The aim here is a band gap of 1.079 eV for ZrHfGe2O8 (Pmmm), to within 0.020 eV, by adjusting the biaxial strain in the (001) plane. Each trial is a calculation with PBE in VASP. The calculations can only be carried out at a fixed set of settings, namely -1, 0, +1 and +2 %.

At 0 %, the starting point, the result is 0.936 eV. This falls short of the target. One result alone cannot tell us the direction to go, so we try +2 % next and get 0.634 eV. Drawing a straight line through the two most recent results points to about −0.9 %. We take the closest setting, −1 %, and get 1.085 eV. The target of 1.079 eV has now been reached closely enough, and the search finishes after three runs.